This search looks for a crystal with a mean nearest-neighbour distance of 2.4231 Å, within 0.0300 Å, among 14 crystals of space group R3m. The mean nearest-neighbour distance is calculated with PBEsol in Quantum ESPRESSO 7.5, one candidate at a time.

The table below gives the known mean atomic mass of each candidate.

| candidate | mean atomic mass (u) |
|---|---|
| Ti2FeCoSb2 | 75.67 |
| Si6SnC | 37.40 |
| AlGaAsN | 46.41 |
| ZrHf2TiN4 | 69.01 |
| Al4GaAs5 | 55.23 |
| BeCd4Te5 | 109.67 |
| AlAgSe2 | 73.20 |
| ScGaO3 | 32.54 |
| HgCdTe2 | 142.05 |
| Si7Sn | 39.41 |
| NaAsCO | 31.48 |
| SrHfO3 | 62.82 |
| GaInN2 | 53.14 |
| CaAlSbS | 55.22 |

In earlier results for crystals of space group R3m, the mean atomic mass and the mean nearest-neighbour distance mostly rise together. Candidates with a higher mean atomic mass are therefore expected to have a larger mean nearest-neighbour distance. This guides the choice. The first calculation is for Si6SnC. The mean nearest-neighbour distance is 2.1573 Å. Since the value is too low, the next crystal needs a higher mean atomic mass. SrHfO3 has a mean atomic mass of 62.82 u. Its calculated value is 2.1733 Å. The target is higher than this result. The next choice is Ti2FeCoSb2, whose mean atomic mass is higher, at 75.67 u. It gives 2.5218 Å. Fitting a straight line to the last two results gives a mean atomic mass of about 72.03 u. Of the candidates left, AlAgSe2 is closest, with 73.20 u. It yields 2.4157 Å. Its result matches the target of 2.4231 Å within the tolerance. This crystal is the one sought.